Problem: at which biaxial strain in the (100) plane does the strain normal to the plane of Ni6Cu2AuSn3 (Immm) reach -2.16 %, within 0.20 %? I answer this with PBEsol calculations in VASP. Only the following settings can be computed: -2, -1, +1 and +2 %.

I start at -1 %, which gives 1.06 %.

With the value too high, I use the fact that a crystal that is stretched in a plane usually gets thinner across it and pick +2 % next. This gives -2.09 %.

I am now within the tolerance of the target and stop after two runs.